**Finding the strain along a shortest lattice vector under uniaxial stress at which WMoTe4 (single layer) reaches a given density of states at the Fermi level**

Consider WMoTe4 (single layer). Calculations with PBEsol in SIESTA 5.4.2 are used to find the strain along a shortest lattice vector under uniaxial stress at which its density of states at the Fermi level equals 0.122 states/eV per atom, to within 0.005 states/eV per atom. We are restricted to the settings -2, -1, 0, +1 and +2 %, and no other runs can be performed.

A first calculation at -1 % yields 0.195 states/eV per atom. That lies too high, but with only one result we cannot yet tell which way to move. A second run at 0 % gives 0.185 states/eV per atom. We are closer but not yet there, so we continue in the same direction to +2 %, where we find 0.120 states/eV per atom. So +2 % is the answer, with a value of 0.120 states/eV per atom, reached after three runs. By interpolation between the runs, the exact target of 0.122 states/eV per atom corresponds to about +1.94 %.